A search among films with (0001) faces for a given electron affinity

We searched among 12 films with (0001) faces for one with an electron affinity of 4.78 eV, within 0.09 eV, calculating the electron affinity with LDA in VASP 6.6.1 for one candidate at a time. The crystal structures used in these calculations had been relaxed beforehand with PBEsol. The following table gives, for each candidate, the band gap known from earlier calculations.

\begin{tabular}{lrrr}
\hline
candidate & crystal structure & film & band gap (eV) \\
\hline
Al2S3(0001) & R-3c & 10.9 Å & 1.24 \\
Si3N4(0001) & P6\_3/m & 5.8 Å & 2.30 \\
Al2O3(0001) & P3\_121 & 8.3 Å & 3.42 \\
CdSnO3(0001) & R-3 & 20.0 Å & 1.36 \\
GeO2(0001) & P3\_221 & 9.5 Å & 3.39 \\
Sn3N4(0001) & P6\_3/m & 3.4 Å & 1.18 \\
LiNbO3(0001) & R-3 & 9.4 Å & 4.00 \\
Sc2O3(0001) & R-3c & 9.4 Å & 4.07 \\
Lu2O3(0001) & P-3m1 & 11.4 Å & 3.54 \\
Y2O3(0001) & R-3c & 10.0 Å & 2.52 \\
Ti3Zn2O8(0001) & R-3m & 14.1 Å & 2.14 \\
Rh2O3(0001) & R-3c & 6.9 Å & 0.23 \\
\hline
\end{tabular}

Earlier results for films with (0001) faces link a larger band gap to a smaller electron affinity in most cases, and this tendency served as a guide in choosing among them.

1. The initial calculation, for Si3N4(0001), gives 4.18 eV.
2. As the value lies below the target, the search continued with Ti3Zn2O8(0001), which has a smaller band gap of 2.14 eV and gives 4.77 eV.

This result, 4.77 eV for Ti3Zn2O8(0001), meets the target of 4.78 eV after two runs.